## Searching among crystals that contain chlorine for a given maximum zone-centre phonon frequency without LO shift

The search concerns 12 crystals that contain chlorine, and the goal is a maximum zone-centre phonon frequency without LO shift of 114.05 cm⁻¹, within 20.00 cm⁻¹. With SevenNet-l3i5 in SevenNet 0.13.0, the candidates are calculated one at a time.

Earlier calculations give the mean nearest-neighbour distance of each candidate, as listed in the following table.

\begin{tabular}{lrr}
\hline
candidate & structure & mean nearest-neighbour distance (Å) \\
\hline
KCuCl2 & P4/mmm & 2.8863 \\
K2ReCl2F4 & P4/mmm & 2.4522 \\
CsRbClF & P4mm & 2.9599 \\
Bi2SeCl2O & P-4m2 & 2.8584 \\
Pt2NCl & P4\_2 & 2.0401 \\
Ba2ClOF & Cmme & 2.7353 \\
Cd4CCl4 & I4/mmm & 2.6213 \\
KPbCl3 & cubic perovskite & 3.0842 \\
CsKHCl & P4mm & 2.9163 \\
NbBiN2Cl2 & Cmmm & 2.2614 \\
NaBiCl2F2 & P4mm & 2.5603 \\
BeCl2 & P3\_121 & 2.0345 \\
\hline
\end{tabular}

Previous results for crystals that contain chlorine indicate that a larger mean nearest-neighbour distance mostly comes with a lower maximum zone-centre phonon frequency without LO shift. Candidates are chosen with this in mind.

A first calculation, for CsRbClF, yields a maximum zone-centre phonon frequency without LO shift of 160.79 cm⁻¹. The result lies above the target. The next candidate therefore has a larger mean nearest-neighbour distance, namely KPbCl3 at 3.0842 Å, and gives 126.94 cm⁻¹. Here the target of 114.05 cm⁻¹ is met, and the crystal in question has been found after two runs.